Goal: find the share of Se replaced by S at which the lattice parameter a of Bi4TeSe5 (C2/m) reaches 19.0069 Å, within 0.0400 Å. Calculations with PET-OMat-S+D3(BJ) in UPET answer this. The settings open to us are limited to 0, 40, 60, 80 and 100 %.

First run at 0 % gives 19.4094 Å. The first run used an extreme setting and gave a value that is too high, so only settings on one side remain. Next is 60 %, which gives 19.1298 Å. Following a straight line through the last two runs, about 86 % should hit the target. At 80 %, the nearest setting available, the result is 19.0888 Å. The last change moved toward the target without reaching it, so 100 % is next and gives 18.8734 Å. Neither 80 % nor 100 % is within the tolerance, although 19.0069 Å falls between their results and no available setting lies between them. Best: 80 %, 19.0888 Å. Interpolating linearly gives about 88 %.